This search goes through 10 crystals of space group P4/mmm, one at a time, until one shows a Young's modulus of 131.02 GPa within 10.00 GPa. Method: PET-OMat-S in UPET. Earlier calculations give the mean nearest-neighbour distance of every candidate:

```
candidate	mean nearest-neighbour distance (Å)
CoAu	2.718
TiNbAl2Cu4	2.607
NiIr	2.600
Al3Cu2Ag	2.639
NaHgCl2	2.936
ReWO6	1.906
Co2NiRh	2.508
HfNbC2	2.282
Mn2ZnCd	2.705
SrCoCO2	2.075
```

Guide for the choice: in earlier results for crystals of space group P4/mmm, mean nearest-neighbour distance and Young's modulus mostly move in opposite directions, a larger mean nearest-neighbour distance with a lower Young's modulus.

1. The first candidate is ReWO6. Its Young's modulus comes out as 337.20 GPa.
2. That is too high, so the next candidate should have a larger mean nearest-neighbour distance: HfNbC2, with 2.282 Å, which gives 434.16 GPa.
3. HfNbC2 breaks the rule of thumb: its result lies further from the target. The mean nearest-neighbour distance does not settle everything, and the search continues. Since the value is too high, NaHgCl2 is tried next for its larger mean nearest-neighbour distance of 2.936 Å. It gives 13.83 GPa.
4. Following a straight line through the last two results, a mean nearest-neighbour distance of about 2.754 Å should fit. CoAu, with 2.718 Å, is the nearest remaining and gives 129.22 GPa.

Found after four runs: this crystal is within the tolerance of the target value.